Screening crystals of four elements for a specified maximum zone-centre phonon frequency without LO shift

The question in this section is which of 11 crystals of four elements has a maximum zone-centre phonon frequency without LO shift of 740.4 cm⁻¹, to within 20.0 cm⁻¹. The maximum zone-centre phonon frequency without LO shift was calculated one candidate at a time with SevenNet-l3i5 in SevenNet. Earlier calculations give the mean nearest-neighbour distance for every candidate, as shown in the following table.

| candidate | structure | mean nearest-neighbour distance (Å) |
|---|---|---|
| Nb4BPO2 | P-3m1 | 2.30 |
| FeCoNi2B4 | Pm | 1.96 |
| Al7SbAs2P4 | Cm | 2.42 |
| KAlRu2O6 | Imm2 | 1.95 |
| ZrHf2TiN4 | I-4m2 | 2.23 |
| KLaHf2O6 | I-42m | 2.20 |
| CaSn2PbO6 | Pmm2 | 2.14 |
| TaNb2PO10 | P4mm | 1.80 |
| Al3SbAs2O12 | C2 | 1.74 |
| TiNbCo8Mo2 | P3m1 | 2.46 |
| NbW3Si6Ge2 | C2/m | 2.64 |

For crystals of four elements, earlier results suggest that a larger mean nearest-neighbour distance usually goes with a lower maximum zone-centre phonon frequency without LO shift. This trend helped to decide which candidate to try next.

For the first candidate, FeCoNi2B4, the maximum zone-centre phonon frequency without LO shift is 686.6 cm⁻¹. Since the result is too low, I moved to KAlRu2O6, whose mean nearest-neighbour distance is smaller at 1.95 Å, and this gives 748.4 cm⁻¹. The result is within the tolerance of the target, which means this is the crystal being looked for. The search took two runs.